Density of Ru (hcp) as a function of pressure

At what pressure does Ru (hcp) have a density of 12.65 g/cm³, within 0.01 g/cm³? Calculations with PBEsol in ABINIT answer this. The data cover the settings 0, 2, 4 and 8 GPa and no others.

The first run, at 0 GPa, gives 12.58 g/cm³.

At this point the value is too low. From physics, pressure raises the density, so 4 GPa comes next, with a result of 12.73 g/cm³.

On a straight line through the previous two results the target falls at about 1.9 GPa. Running at 2 GPa, the nearest setting, gives 12.65 g/cm³.

That result meets the target of 12.65 g/cm³ within the tolerance, so no further runs are needed.